**Determination of the pressure that yields a target band gap in PHF2 (P2_12_12_1)**

At which pressure does the band gap of PHF2 (P2_12_12_1) attain 3.1 eV, within a tolerance of 0.1 eV? This question is addressed by r2SCAN+D3(BJ) calculations in VASP 6.6.1. In the present work, only the settings 0, 1.5, 3 and 6 GPa were accessible to calculation.

An initial calculation at 3 GPa yields 2.8 eV. The first value is below the target, and a single point cannot show the trend. A run at 0 GPa therefore follows, giving 3.4 eV.

A straight line through the last two runs reaches the target at approximately 1.5 GPa. The nearest available setting, 1.5 GPa, gives 3.1 eV. This falls within the tolerance, and the search is accordingly concluded.

For reference, the complete sequence of runs is given in the following table.

| pressure (GPa) | band gap (eV) |
|---|---|
| 3 | 2.8 |
| 0 | 3.4 |
| 1.5 | 3.1 |